# Mean nearest-neighbour distance of NbReSe2S2 (R3m) as a function of pressure

At which pressure does the mean nearest-neighbour distance of NbReSe2S2 (R3m) reach 2.460 Å, within 0.001 Å? Calculations with PBE+D3(BJ) in VASP answer this. Runs are possible only at 0, 1, 2 and 3 GPa.

The search begins with a run at 3 GPa, which gives 2.457 Å. So far the result is too low. Since pressure usually brings the atoms closer together, the next run uses 2 GPa. The result is 2.460 Å. This result meets the target. The search stops after two runs.